## Volume per atom of Mg2Ge (antifluorite) versus uniaxial strain along x: search for a target value

For Mg2Ge (antifluorite), the uniaxial strain along x giving a volume per atom of 22.11 Å³ (within 0.03 Å³) is determined by PBE calculations in the unnamed code. Results can be obtained for -2.62, -2.4, -1.74, -0.52, 0, +0.28 and +2 %, but not for intermediate or other settings.

A first run at −2.4 % gives 21.53 Å³. As the value is too low and stretching a crystal usually gives it more volume, the next run uses 0 %. The result is 22.06 Å³. By linear estimate from the last two runs, the target lies at about +0.23 %. The run at +0.28 %, the nearest setting available, gives 22.13 Å³. The result meets the target of 22.11 Å³ within tolerance, so the search stops here, after three runs.